### Screening crystals of space group R-3 for a target minimum direct gap

We have 13 crystals of space group R-3 and want one whose minimum direct gap is 4.8 eV, give or take 0.1 eV. The minimum direct gap is calculated with VASP at the r2SCAN level, one crystal at a time.

The table below lists the formation energy of each candidate, taken from earlier calculations.

```
candidate	formation energy (eV/atom)
LaSn2BiO6	-1.738
Ba2LaSbO6	-2.931
NaAuC2N2	-0.158
Li6WO6	-2.256
Ca3WO6	-3.087
TiMnO3	-2.877
HfTeH2O6	-1.692
KSbO3	-1.843
Sc3AlO6	-3.682
LiSbO3	-1.900
La4ZrSi2O12	-3.524
NaSbO3	-1.859
MnSnO3	-1.917
```

Among crystals of space group R-3, a higher formation energy has mostly gone with a smaller minimum direct gap in earlier results, and this helps us decide what to try next.

We begin with La4ZrSi2O12, which gives a minimum direct gap of 4.4 eV. The result is below the target, so the next candidate should have a lower formation energy. We choose Sc3AlO6, with -3.682 eV/atom, and get 4.8 eV. This lies within the tolerance, so we have found our crystal after two runs.